### Screening crystals that contain tantalum by shear modulus

Which of 11 crystals that contain tantalum has a shear modulus of 97 GPa, to within 6 GPa? The shear modulus is calculated for one candidate at a time, with PET-MAD-S 1.6 in UPET. The table below lists the formation energy of every candidate, taken from earlier calculations.

| candidate | formation energy (eV/atom) |
|---|---|
| TaW3Si6Ge2 (Cm) | -0.20 |
| Hf3TaWC5 (Imm2) | -0.81 |
| TiTaSi2Ge2 (C2) | -0.40 |
| TaVCN (Cm) | -0.89 |
| TaAl6W (P4/mmm) | -0.29 |
| Ta4Cu3 (P6/mmm) | 0.02 |
| Zr2Ta (P3m1) | 0.14 |
| TaNbC2 (P2/m) | -0.72 |
| Ta4AlTe4Se4 (F-43m) | -0.72 |
| Ta2NbWC4 (R3m) | -0.49 |
| Ti2TaNbSi8 (Pm) | -0.48 |

For crystals that contain tantalum, previous calculations suggest that as the formation energy rises, the shear modulus tends to fall. We choose the next candidate on that basis.

Our first candidate, TaNbC2, gives 131 GPa. Too high. A higher formation energy should help, so Ti2TaNbSi8 is next, with a formation energy of -0.48 eV/atom. It gives 96 GPa. The target of 97 GPa is met within the tolerance, so this is the crystal we wanted.